# A search over the biaxial strain in the (001) plane for a desired mean nearest-neighbour distance in CdHgS2 (P-4m2)

At which biaxial strain in the (001) plane does the mean nearest-neighbour distance of CdHgS2 (P-4m2) come to 2.5828 Å, within a tolerance of 0.0005 Å? Calculations with MACE-MPA-0, carried out in MACE 0.3.16, are used to answer this. Runs were possible at -2.25, -1.5, -0.75 and 0 % only, and the discussion below is confined to these settings.

Beginning at −0.75 %, the first run returns 2.5799 Å. At 0 %, the calculation gives 2.5831 Å. This setting was selected because the preceding value was too low and because stretching a crystal usually moves its atoms apart. The result agrees with the target of 2.5828 Å to within the tolerance, so no further runs are required. Between the runs, interpolation gives about −0.070 % as the setting at which the value would be exactly 2.5828 Å.